**Finding the biaxial strain in the (001) plane that gives Lu4NbAlO10 (Cc) a set volume per atom**

The volume per atom of Lu4NbAlO10 (Cc) depends on the biaxial strain in the (001) plane. We look for the setting that gives 15.013 Å³, within 0.050 Å³. Each run uses PBE in the unnamed code. Only a fixed set of settings is available: 0, +1.5, +3 and +4.5 %.

At 0 % the calculation gives 14.451 Å³. Physics points the way here: stretching a crystal usually gives it more volume. With the value too low, we pick +3 %. The result is 15.023 Å³. Target met: +3 % yields 15.023 Å³. This takes two runs. Interpolation between the runs puts exactly 15.013 Å³ at about +2.95 %.